### Finding a crystal with a given band gap among crystals of three elements

The question was which of 11 crystals of three elements has a band gap of 0.976 eV, within 0.100 eV. The band gap was calculated with G0W0@PBE in ABINIT, for one candidate at a time. All structures used here had first been relaxed with PBEsol. For each candidate, the mean atomic mass, which was known beforehand, is given in the following table.

```
candidate     structure  mean atomic mass (u)
CaZrO3             P4mm                    36
Zn2TeSe           P-4m2                    84
LaAlO3             P3m1                    43
Ga3AsP2            P3m1                    58
YPtSb      half-Heusler                   135
TiNiSi     half-Heusler                    45
LiMgP      half-Heusler                    21
Zn3Te2S            P3m1                    81
CaMgGe     half-Heusler                    46
CaMg2Sb2          P-3m1                    66
Ca3BiN            Pm-3m                    69
```

Earlier results for crystals of three elements show that those with a higher mean atomic mass mostly have a smaller band gap, and this was used to guide the choice of candidates.

First, YPtSb was calculated, with a result of 0.737 eV. Too low a result was obtained, and the next candidate, Zn3Te2S, was picked for its lower mean atomic mass of 81 u. Its result is 0.972 eV. This agrees with the target of 0.976 eV within the tolerance, and the search was concluded with this crystal. In total, two runs were made.